**Search over strain along [001] under uniaxial stress for a target electronic permittivity in TiO2 (P4_2/mnm)**

Goal: find the strain along [001] under uniaxial stress at which TiO2 (P4_2/mnm) has an electronic permittivity of 7.853 within 0.020, using PBE calculations in VASP 6.6.1. Sampling is restricted to -2, -1, 0, +1 and +2 %, with nothing in between.

The search begins at 0 %, with a result of 7.926. With the value above target and no direction yet known, a run at −1 % follows and yields 7.851. This falls within the tolerance, so the search for 7.853 ends with two runs.